Which of 15 crystals that contain strontium has a transverse speed of sound of 3.562 km/s, within 0.050 km/s? We calculate the transverse speed of sound for one candidate at a time. Each run uses MACE-MPA-0 in MACE.

The following table gives the known mean atomic mass of every candidate.

| candidate | structure | mean atomic mass (u) |
|---|---|---|
| Sr2FeRuO6 | Fm-3m | 42.81 |
| Sr2CaSe3 | P-3m1 | 75.37 |
| SrY4PbO8 | Amm2 | 55.60 |
| Ba3SrI4O2 | Cm | 103.92 |
| SrRu2PbO6 | Amm2 | 59.30 |
| BaSrZrRuO6 | Cm | 51.32 |
| Sr3CaPtO6 | R-3c | 54.00 |
| BaSrRu2O6 | Amm2 | 52.31 |
| Sr2TiRuO6 | P4/mbm | 42.02 |
| BaSrHfNbO6 | Pmmm | 59.23 |
| SrCaZr2O6 | Cmmm | 40.61 |
| Sr2ZrNbO6 | P4/m | 45.54 |
| SrHfSi3O9 | P-6c2 | 35.31 |
| SrGeS3 | cubic perovskite | 51.29 |
| SrCaHf2O6 | Fm-3m | 58.07 |

Earlier results for crystals that contain strontium show a trend. Those with a higher mean atomic mass mostly have a lower transverse speed of sound. We use this to choose the next candidate.

1. First comes BaSrHfNbO6. The calculated transverse speed of sound is 3.377 km/s.
2. This is too low. So we pick a crystal with a lower mean atomic mass: SrY4PbO8, with 55.60 u. It gives 2.492 km/s.
3. The value for SrY4PbO8 is further from the target than before. The mean atomic mass alone does not decide the outcome. We keep searching. We are below the target. Next is SrHfSi3O9, with a lower mean atomic mass of 35.31 u. Its result is 3.532 km/s.

The tolerance is met. We have found the crystal we were looking for.